Matching a target effective hole mass within crystals of four elements

To find a crystal among 10 crystals of four elements with an effective hole mass of 0.66 mₑ to within 0.07 mₑ, sequential RPBE calculations were carried out in GPAW 26.7.0. Structural relaxation had been performed beforehand with PBEsol.

The band gap of each candidate, known from earlier calculations, is listed below.

| candidate | structure | band gap (eV) |
|---|---|---|
| NbAlSi2O8 | I-4m2 | 3.228 |
| Ba2ZrHfO6 | Fm-3m | 3.443 |
| ScAlBi2O6 | P-6m2 | 1.333 |
| ScAl2GaO6 | R3 | 4.862 |
| Mg2ZnCdO4 | P3m1 | 1.117 |
| MgPb2SeS2 | P-3m1 | 0.413 |
| Sc2TaNbO8 | Cm | 3.414 |
| ZnBeTeSe | P3m1 | 1.299 |
| Al3InSb2As2 | Pm | 0.748 |
| AlGaInP3 | P3m1 | 1.283 |

Candidates were chosen according to earlier findings for crystals of four elements, in which a larger band gap mostly accompanied a larger effective hole mass.

First, 1.93 mₑ was obtained for NbAlSi2O8. Since the value exceeded the target, the next candidate was chosen with a smaller band gap. The calculation for ZnBeTeSe (1.299 eV) yielded 0.31 mₑ. A straight line through the last two results placed the target at a band gap of about 1.716 eV. Of the remaining candidates, ScAlBi2O6 came closest, with 1.333 eV, and gave 1.49 mₑ. The interval from 1.299 eV to 1.333 eV in band gap was indicated by the results and the search rule as the location of the wanted crystal. No untried candidate lay within it, so the search was closed. The closest computed value was that of ZnBeTeSe, 0.31 mₑ.